## Finding a chosen density among crystals that contain platinum

Here the question is which of 13 crystals that contain platinum gives a density of 14.439 g/cm³. A deviation of 0.400 g/cm³ is allowed. The density is calculated candidate by candidate, using PET-OMat-S in UPET. The table below shows the known mean atomic mass of each candidate.

```
candidate            mean atomic mass (u)
Al3Ni2Pt (Cmmm)                     65.57
FeCuPt2F12 (P-1)                    46.10
Zn3Pt3As2 (Pmm2)                   116.40
Ti3Pt3Si2Ge (P-62m)                 95.29
AlPt (R-3m)                        111.03
Co2Ni4Pt3 (C2/m)                   104.21
Na2PtGeO4 (P-3m1)                   47.21
Pt2P (antifluorite)                140.38
Pt3RuSiGe3 (Pm)                    116.54
MgPt (P2_13)                       109.69
Pt2IrMo3Si3 (P3m1)                 106.05
Cs2PtBr6 (Fm-3m)                   104.48
PtBi (CsCl type)                   202.03
```

Earlier results for crystals that contain platinum show a trend. Those with a higher mean atomic mass mostly have a higher density. This guides the choice.

1. The search begins with Al3Ni2Pt. The density is 8.365 g/cm³.
2. That is too low. So the next crystal should have a higher mean atomic mass. The choice is Pt3RuSiGe3, with a mean atomic mass of 116.54 u. It gives 12.082 g/cm³.
3. The last two results define a straight line. That line meets the target at a mean atomic mass near 148.86 u. So Pt2P is next, at 140.38 u. It yields 14.638 g/cm³.

That is close enough to 14.439 g/cm³. So this crystal is the answer. It took three runs.